Task: find the biaxial strain in the (001) plane at which CsRbNaYCl6 (F-43m) has a mean nearest-neighbour distance of 2.821 Å (tolerance 0.002 Å). Calculations are run with r2SCAN in GPAW 26.7.0. No settings other than -2.4, -1.6, -0.8 and 0 % can be run.

The search begins at 0 %, which gives 2.861 Å. The value so far is too high. Since stretching a crystal usually moves its atoms apart, the next setting was taken on the side this indicates: -1.6 %, which gave 2.834 Å. The linear estimate is about -2.37 %. Nearest setting: -2.4 %. Result: 2.820 Å. This falls within the tolerance, so no further settings were tried.